Here the task is to pick, out of 9 crystals of space group C2/c, one whose band gap is 6.36 eV, within 0.20 eV. Each candidate is run separately with TPSS in VASP. For the structures themselves, a prior relaxation with r2SCAN was used.

Each candidate's mean atomic mass is already available and listed here.

| candidate | mean atomic mass (u) |
|---|---|
| TaPO5 | 42 |
| TaAsO5 | 48 |
| AuSb4 | 137 |
| CdSi2SnO6 | 38 |
| ScAlO3 | 24 |
| SiO2 | 20 |
| YTaO4 | 56 |
| AlCuAg2 | 77 |
| NaSbO2 | 44 |

The choice is guided by a trend seen in earlier results for crystals of space group C2/c: a higher mean atomic mass mostly goes with a smaller band gap. For TaPO5, the first candidate, the calculation gives 3.78 eV. With the last result too low, SiO2 follows (mean atomic mass 20 u, which is lower), and it gives 6.22 eV. It falls within the tolerance, so the crystal has been found.